Using UPET 0.3.1 at the PET-OMAD-S level, we search for the share of Y replaced by Ni that brings the density of YAl (CsCl type) to 4.40 g/cm³ within 0.07 g/cm³. The accessible settings are limited to 0, 25, 50, 75 and 100 %.

At 75 %, the initial calculation yields 5.24 g/cm³. Above target after one run, the search continues at 100 %, with a result of 6.06 g/cm³. Linear estimation from the last two points suggests about 49 %, so 50 % is run next, yielding 4.86 g/cm³. The linear estimate from the last two runs is about 31 %. At 25 %, nearest to it, the result is 4.43 g/cm³. Since this matches the target of 4.40 g/cm³ within the tolerance, no further runs are needed.